We searched for the strain along [010] under uniaxial stress that brings the transverse strain of HfNb2CN2 (Imm2) to −0.447 % within 0.050 %, calculating each setting with PBEsol in VASP. The available runs are restricted to -2.4, -1.2, +1.2 and +2.4 %, and intermediate settings were not computed.

Starting at −2.4 %, we obtain 0.491 %. So far the result is too high. Because a crystal that is stretched in one direction usually shrinks across it, the search continued with +1.2 % and obtained −0.251 %.

A linear estimate from the last two runs points to about +2.2 %. We used +2.4 %, as near to this as possible, and found −0.470 %. This lies within the tolerance around the target of −0.447 %, so the search ends after three runs.